Task: find the biaxial strain in the (0001) plane that brings the mean nearest-neighbour distance of VGaC2 (P3m1) to 1.9525 Å. The result may deviate by 0.0010 Å. We compute with PET-MAD-S 1.6 in UPET. Only the following settings can be computed: 0, +1.2, +2.4 and +3.6 %.

The search begins at 0 %. This gives 1.9258 Å. The value so far is too low. We know that stretching a crystal usually moves its atoms apart. The next setting is therefore +1.2 %. It gives 1.9358 Å. A straight line through the last two runs reaches the target at about +3.2 %. The nearest available setting is +3.6 %. It gives 1.9526 Å. This meets the target. The answer is +3.6 %, with 1.9526 Å. The search took three runs.

All runs from the steps above are collected below in the order in which they were made.

```
strain (%)	mean nearest-neighbour distance (Å)
0	1.9258
1.2	1.9358
3.6	1.9526
```